**Choice of the biaxial strain in its plane for a prescribed ionisation energy of Bi2Te3 (single layer)**

We determine the biaxial strain in its plane at which the ionisation energy of Bi2Te3 (single layer) reaches 5.513 eV within 0.009 eV, using PBEsol calculations in VASP. Calculations are available only at the following settings: -1, 0, +1 and +2 %.

An initial run at 0 % gives 5.408 eV. Since the value is too low and its dependence on the setting is unknown, a second point at −1 % is calculated: 5.335 eV. The linear estimate is +1.4 %. The nearest setting, +1 %, is calculated next and gives 5.465 eV. From a straight line through the last two runs, the target lies at about +1.7 %. The run at +2 %, the closest available setting, gives 5.516 eV. This lies within the tolerance, and the search ends.